Screening crystals that contain titanium by formation energy

There are 10 crystals that contain titanium to choose from, and the goal is a formation energy of -2.6845 eV/atom within 0.0900 eV/atom. Candidates are calculated in turn with PBEsol in Quantum ESPRESSO.

The volume per atom of each candidate is already known from earlier calculations:

```
candidate,volume per atom (Å³)
TiInO3 (R3c),11.296
Ti2O3 (R-3c),10.193
Ti3VO8 (C2/m),10.128
ZrTi2C3 (I4/mmm),10.944
TiPdSi2 (Pmc2_1),14.474
Ti3SiSe8 (C2/m),20.574
Li2TiO3 (Immm),8.491
HfTi3C4 (P4/mmm),10.562
Ti2Ta3C5 (C2/m),10.549
Zr2TiN3 (P-3m1),10.979
```

The choice follows a trend seen in earlier results for crystals that contain titanium: those with a larger volume per atom mostly have a higher formation energy as well.

First up is Ti2Ta3C5. Its formation energy comes out at -0.8417 eV/atom.

The last result lies above the target. Going to a smaller volume per atom, the choice is Li2TiO3 with 8.491 Å³, giving -2.7173 eV/atom.

That result is within the tolerance of the target, so this is the crystal the search was after.